The question was which biaxial strain in its plane gave PdTe2 (single layer) a minimum direct gap of 1.500 eV, within 0.005 eV. It was answered with calculations using r2SCAN in VASP 6.6.1. Calculations could be carried out only at -2, -1, 0, +1 and +2 %.

The search began at 0 %, which gave 1.479 eV. The value was below the target. Since one run gave no direction, a second run followed at +2 %, giving 1.420 eV. From the last two runs, a linear estimate placed the target near -0.7 %. The nearest available setting, -1 %, gave 1.500 eV. With the result within the tolerance around the target of 1.500 eV, the search was complete after three runs.